Here 8 crystals of space group R3m are checked one at a time for a band gap of 1.28 eV, to within 0.03 eV, using rSCAN in GPAW. The structures come from an earlier relaxation with r2SCAN+D3(BJ).

The candidates and their known mean atomic mass are as follows.

```
candidate  mean atomic mass (u)
Ga2SeS                    62.62
MoS2                      53.36
GaSe                      74.35
Al2TeSe                   65.13
In2TeSe                  109.05
Ga2TeSe                   86.50
GaTe                      98.66
MoTeS                     85.20
```

In earlier results for crystals of space group R3m, the band gap was mostly smaller where the mean atomic mass was higher. This helps decide which candidate to try.

We start with In2TeSe and get 0.53 eV.

Since the result is too low, we turn to GaSe, which has a lower mean atomic mass (74.35 u). It gives 1.44 eV.

Drawing a straight line through the last two results, the target should lie near a mean atomic mass of 80.45 u. The closest remaining candidate is MoTeS (85.20 u), which gave 0.57 eV.

After three runs, nothing fits. Judging from the results and the search rule, the mean atomic mass we need should lie between 74.35 u and 85.20 u, and no candidate left to try has a value there. Nearest was GaSe, with 1.44 eV.